## The band gap across crystals that contain cadmium: looking for a given value

There are 12 crystals that contain cadmium to choose from. The target is a band gap of 2.4 eV, with a tolerance of 0.1 eV. The candidates are calculated one after another with HSE06+D3(BJ) in VASP 6.6.1. The structures used here come from an earlier relaxation with PBE.

For all candidates, the mean atomic mass is already available. The following table lists it.

```
candidate      structure  mean atomic mass (u)
Zn4Cd4TeSe3S4         Pm                 75.24
Cd4Hg2Se5S          P3m1                106.48
ZnCdTeSe            P3m1                 96.09
CdHgTeSe             R3m                129.89
ZnCdGe2O6             R3                 41.90
ZnCdSn2O6             R3                 51.12
Cd6Se5S             P3m1                 91.78
ZnCdHgTe3           P3m1                126.86
ZnCdHgSe3           P3m1                102.55
Be2CdHgTe4          P3m1                105.18
Cd2SeS              P3m1                 83.96
ZnCdTeSe             R3m                 96.09
```

Earlier results for crystals that contain cadmium show a trend. Those with a higher mean atomic mass mostly have a smaller band gap. We use this to guide the choice.

First, CdHgTeSe is calculated. The result is 0.3 eV.

The last result is below the target. So I looked for a lower mean atomic mass. Zn4Cd4TeSe3S4 has a mean atomic mass of 75.24 u and gives 1.4 eV.

This result is too low. So the next candidate should have a lower mean atomic mass. I chose ZnCdGe2O6, with a mean atomic mass of 41.90 u. It gives 3.4 eV.

The last two results define a straight line. On this line, the target lies at a mean atomic mass of about 58.57 u. The next candidate is ZnCdSn2O6, with 51.12 u. It gives 2.8 eV.

After four runs, no matching crystal was found. The search rule and the earlier results set the expected mean atomic mass between 51.12 u and 75.24 u. However, no untried candidate has a mean atomic mass in this interval. The nearest result belongs to ZnCdSn2O6, with a value of 2.8 eV.